The aim was to find the strain along [0001] under uniaxial stress that brings the density of NaAuTe (P6_3/mmc) to 6.892 g/cm³, within 0.006 g/cm³. The calculations used MACE-MPA-0 in MACE. The accessible settings are restricted to -1, -0.5, 0, +0.5 and +1 %.

The initial run at 0 % resulted in 6.863 g/cm³. So far the result is too low. It is known that stretching a crystal usually lowers its density. The search therefore moves to -1 %. There the value is 6.922 g/cm³. A straight line through the last two runs reaches the target at about -0.49 %. The nearest available setting is -0.5 %, which gave 6.893 g/cm³. This lies within the tolerance of the target value. No further runs are needed.

The runs described in this section are listed below in the order of execution.

| strain (%) | density (g/cm³) |
|---|---|
| 0 | 6.863 |
| -1 | 6.922 |
| -0.5 | 6.893 |